This entry records a search for the share of S replaced by Te at which CuInS2 (I-42d) attains a volume per atom of 20.73 Å³ to within 0.40 Å³, using PBEsol in VASP 6.6.1. Calculations for this entry are available only at 0, 25, 50, 75 and 100 %.

The first run, at 25 %, gives 22.72 Å³.

This is too high, and since a single run does not show which way to go, a second one is made at 50 %, giving 24.79 Å³.

A straight line through the last two runs reaches the target at about 1 %. The nearest available setting is 0 %, which gives 20.78 Å³.

This meets the target of 20.73 Å³ within the tolerance, and the search is complete.

The table that follows lists each of these runs in turn, in the order they were made.

```
share replaced (%)  volume per atom (Å³)
25                                 22.72
50                                 24.79
0                                  20.78
```